The goal is a minimum direct gap of 3.441 eV, within 0.100 eV, found among 11 crystals that contain strontium. The minimum direct gap of each candidate is calculated in turn with TPSS in Quantum ESPRESSO. The structures come from an earlier relaxation with r2SCAN.

For guidance, here is the known mean atomic mass of each candidate.

| candidate | mean atomic mass (u) |
|---|---|
| SrCaSi (Pnma) | 52 |
| Sr2TaAlO6 (P4/mmm) | 48 |
| SrZrAl2O6 (P4/mmm) | 33 |
| SrS (rock salt) | 60 |
| Sr4IBr7 (Cm) | 86 |
| SrTiAl2O6 (P4/mmm) | 29 |
| Sr2ZrO4 (I4/mmm) | 47 |
| Sr2OF2 (Cmmm) | 46 |
| BaSrCl2F2 (Imma) | 56 |
| SrO (rock salt) | 52 |
| SrHfAl2O6 (P4/mmm) | 42 |

The choice is guided by earlier results for crystals that contain strontium. There, crystals with a higher mean atomic mass mostly had a larger minimum direct gap. The first candidate is BaSrCl2F2. Its minimum direct gap comes out at 5.921 eV. Since the result is too high, we turn to SrTiAl2O6, which has a lower mean atomic mass (29 u). It gives 0.990 eV. The linear estimate is a mean atomic mass of about 42 u. SrHfAl2O6, whose mean atomic mass is 42 u, comes nearest and gives 2.945 eV. By a linear estimate, the target needs a mean atomic mass of about 45 u. Among the remaining crystals, Sr2OF2 is closest at 46 u. Its result is 3.432 eV. This is the crystal we were looking for, so the search stops here.